To find the pressure at which the band gap of SnSiO4 (Cmmm) is 4.27 eV, within 0.03 eV, I ran a series of calculations with G0W0@PBE in VASP. The crystal structures themselves had been relaxed beforehand with PBE. The settings open to us are 0, 2, 4 and 8 GPa, and no other values can be run.

The first setting was 0 GPa, with a result of 3.73 eV. With the first run at the very end of the range and its value too low, there was just one direction left to go. 4 GPa came next and gave 4.01 eV.

On a straight line through the previous two points the target falls at about 7.7 GPa. Taking the nearest setting, 8 GPa, gave 4.26 eV. Since this lies within the tolerance, the search was complete after three runs.